## Locating a required band gap among crystals of space group Cm that contain sulfur

This search aims to identify, among 11 crystals of space group Cm that contain sulfur, one whose band gap equals 1.93 eV within 0.04 eV. The band gap of each candidate is computed individually with HSE06@PBE in GPAW. The crystal structures had been relaxed with PBE+D3(BJ) beforehand. The mean atomic mass is already known for each candidate and is listed in the following table.

| candidate | mean atomic mass (u) |
|---|---|
| W2MoSe3S3 | 88.5 |
| ZrHf2Se4S2 | 92.0 |
| WMoTe3S | 115.8 |
| Mo4Te3S5 | 77.2 |
| Si2SeS3 | 38.6 |
| ZnSnS2 | 62.1 |
| WMo2Se2S4 | 73.5 |
| In6TeSe2S3 | 89.2 |
| Al6TeSe2S3 | 45.3 |
| Ga6TeSe2S3 | 66.7 |
| Al3Se2S | 45.2 |

Earlier results for crystals of space group Cm that contain sulfur show that those with a higher mean atomic mass mostly have a smaller band gap. This guides the choice of candidates. The search starts with WMoTe3S, for which the calculation gives 0.96 eV. Since the value falls short of the target, the next candidate should have a lower mean atomic mass. The calculation for Mo4Te3S5, whose mean atomic mass is 77.2 u, gives 0.98 eV. This is below the target, so a crystal with a lower mean atomic mass is taken next. The choice is Al3Se2S, whose mean atomic mass is 45.2 u, and it gives 1.91 eV. The crystal thus meets the target of 1.93 eV, and the search concludes.